**Identification of a crystal with a target maximum zone-centre phonon frequency without LO shift among crystals of space group R-3m that contain oxygen**

Among 9 crystals of space group R-3m that contain oxygen, one is to be found whose maximum zone-centre phonon frequency without LO shift equals 712.0 cm⁻¹ within a tolerance of 7.0 cm⁻¹. The candidates are calculated one after another, with MACE-MPA-0 in MACE 0.3.16.

For each candidate, the mean nearest-neighbour distance has been calculated previously. These values are collected in the table.

```
candidate,mean nearest-neighbour distance (Å)
BaPbO2,2.312
AlInCu2O4,1.918
MnCu6O8,1.957
Co2Cu3O5,2.116
NiAgO2,2.011
NiCu5O8,1.946
Ga6O,2.113
Nb2BO,2.256
Zr2HfTi2O10,2.124
```

Among crystals of space group R-3m that contain oxygen, a larger mean nearest-neighbour distance has mostly been found to go with a lower maximum zone-centre phonon frequency without LO shift. The choice of candidates is guided accordingly.

The first candidate is Zr2HfTi2O10, and its maximum zone-centre phonon frequency without LO shift is found to be 653.9 cm⁻¹.

This is too low, so a crystal with a smaller mean nearest-neighbour distance is taken next: MnCu6O8, whose mean nearest-neighbour distance is 1.957 Å. It gives 509.1 cm⁻¹.

The result for MnCu6O8 has moved away from the target, contrary to the rule of thumb, so the mean nearest-neighbour distance is evidently not all that matters. The search is nevertheless continued. Since the result falls short of the target, the next candidate should have a smaller mean nearest-neighbour distance. AlInCu2O4 is chosen (1.918 Å), and 709.4 cm⁻¹ is obtained.

This crystal meets the target within the tolerance, and no further candidates are examined after three runs.